Finding the thickness of a film with (10-10) faces that gives AlP (wurtzite) its target ionisation energy

The question for AlP (wurtzite) is at which thickness of a film with (10-10) faces its ionisation energy reaches 5.701 eV, within 0.003 eV. We answer it with PBEsol calculations in Quantum ESPRESSO 7.5. The choice is restricted to the settings we can actually run, which are 6.7, 10, 13.4 and 16.7 Å.

At 6.7 Å, the first result is 5.776 eV.

Too high at the very first setting, which was already at the edge of the range. So the search can only continue on one side, and 10 Å is the next stop. It returns 5.721 eV.

The last step went the right way but not far enough, so we go further, to 16.7 Å. It gives 5.694 eV.

The runs at 10 Å and 16.7 Å fall on either side of the target. A run at 13.4 Å, between the two, gives 5.702 eV.

That is inside the tolerance, so the search stops here after four runs.

To keep things easy to follow, all runs so far are collected below in the order they were done.

```
thickness (Å)  ionisation energy (eV)
6.7                             5.776
10                              5.721
16.7                            5.694
13.4                            5.702
```